Using PET-OMAD-S in UPET, we search for the strain along [1-100] under uniaxial stress at which the density of MgB2 (P6/mmm) equals 2.633 g/cm³, give or take 0.006 g/cm³. Calculations are available only at 0, +1.5, +3 and +4.5 %, so the answer has to be one of these settings.

The first run, at +4.5 %, gives 2.586 g/cm³.

At present the result is too low. We know that stretching a crystal usually lowers its density, and this points towards +3 %. That setting gives 2.618 g/cm³.

Still short of the target, we push on to +1.5 %, where the result is 2.650 g/cm³.

So the search ends without a match. Between +1.5 % and +3 % the result passes through 2.633 g/cm³, but neither setting lands within the tolerance. The nearer is +3 % (2.618 g/cm³). Interpolating linearly, the target would be met at about +2.3 %.